At which biaxial strain in the (0001) plane does the mean nearest-neighbour distance of TiCo6Si3Ge3 (P3m1) come to 2.3911 Å, to within 0.0010 Å? Calculations with CHGNet 0.3.0 in the chgnet package are used to find out. Permitted settings for the runs: -3, -2, -1 and 0 %.

At −1 %, the calculated value is 2.3828 Å. Too low. With a single point the direction is undetermined, so −3 % is tried next and gives 2.3953 Å. A linear estimate from the last two points puts the target near −2.3 %. The run at −2 %, the closest available setting, gives 2.3911 Å. The result is within the tolerance, so no further runs are needed. Total: three runs.

A complete list of the runs, in order of execution, follows.

| strain (%) | mean nearest-neighbour distance (Å) |
|---|---|
| −1 | 2.3828 |
| −3 | 2.3953 |
| −2 | 2.3911 |